We seek, among 9 crystals that contain palladium, a crystal whose density is 6.9 g/cm³, to within 0.2 g/cm³. Candidates are calculated one after another with PBE in the unnamed code. For each candidate, the mean atomic mass is known in advance, as listed below.

| candidate | mean atomic mass (u) |
|---|---|
| PdB6 (Fm-3m) | 24 |
| PdBr (P2_13) | 93 |
| NbPdRe3 (cubic perovskite) | 152 |
| PdWSi5 (Cmmm) | 62 |
| SrPd2B3 (Pma2) | 55 |
| Pd3Cl (Cu3Au type) | 89 |
| Pd2IrSi2 (P4/mmm) | 92 |
| AgPdS2 (P4/mmm) | 70 |
| Pd2Re (rutile) | 133 |

Among crystals that contain palladium, a higher mean atomic mass has mostly gone with a higher density in earlier results. The search uses this to choose among the candidates.

The first candidate is Pd3Cl. Its density comes out as 8.9 g/cm³.

The next candidate, PdWSi5, has a lower mean atomic mass of 62 u, since the last result was too high. It gives 6.8 g/cm³.

This meets the target of 6.9 g/cm³ within the tolerance. The crystal sought has been found after two runs.